**Finding the strain along [100] under uniaxial stress that gives Y6ScInN8 (C2/m) a chosen mean nearest-neighbour distance**

At which strain along [100] under uniaxial stress does the mean nearest-neighbour distance of Y6ScInN8 (C2/m) come to 2.404 Å, within 0.001 Å? We determine this with SevenNet-0 in SevenNet. Calculations are possible at 0, +1.5, +3 and +4.5 % and at no intermediate or further settings.

At +4.5 %, the first run yields 2.415 Å.

The value so far is too high. Since stretching a crystal usually moves its atoms apart, the next run moves to +1.5 %, which gives 2.404 Å.

With this value inside the tolerance, no further run is needed.